Finding the strain along [001] under uniaxial stress that gives ZrS2 (P2_1/c) a desired volume per atom

Calculations with PBEsol in VASP are used to determine the strain along [001] under uniaxial stress at which ZrS2 (P2_1/c) reaches a volume per atom of 19.96 Å³, allowing a deviation of 0.01 Å³. Calculations are available only at -0.75, 0, +0.75 and +1.5 %, so the answer can be given only in terms of these settings.

The first setting tried is +1.5 %, which gives 20.04 Å³. The present value is too high. Given that stretching a crystal usually gives it more volume, the appropriate step is towards 0 %, and the run at that setting returned 19.87 Å³. From a straight line through the last two results, the target should be reached at about +0.79 %, and the run at the nearest available setting, +0.75 %, yields 19.95 Å³. This lies within the tolerance of the target, and the search therefore ends here.